# A target minimum direct gap among crystals of space group R3m that contain selenium

One at a time, 10 crystals of space group R3m that contain selenium are calculated with LDA in CP2K 2026.2 until one has a minimum direct gap of 0.43 eV, within 0.03 eV. The table lists the formation energy for each candidate, taken from earlier calculations.

| candidate | formation energy (eV/atom) |
|---|---|
| NaGaSeS | −0.8409 |
| Mg3Cd5Te6Se2 | −0.5788 |
| ScBiTeSe2 | −0.8737 |
| Sc2Te2Se | −1.4004 |
| AsPTe2Se | −0.0023 |
| Zn5Se4S | −0.7296 |
| Cd4PbTe4Se | −0.3145 |
| In4TeSe2S | −0.4617 |
| Zn4HgSe2S3 | −0.6868 |
| InBi3Se3S3 | −0.4014 |

In earlier results for crystals of space group R3m that contain selenium, the minimum direct gap was mostly smaller where the formation energy was higher. This rule, limited to crystals of space group R3m that contain selenium, informs the selection.

For Cd4PbTe4Se, the first candidate, the minimum direct gap is 0.52 eV.

Too high. The next candidate should have a higher formation energy, so AsPTe2Se (−0.0023 eV/atom) is tried. It gives 0.42 eV.

This is the crystal that was looked for, so the search ends here.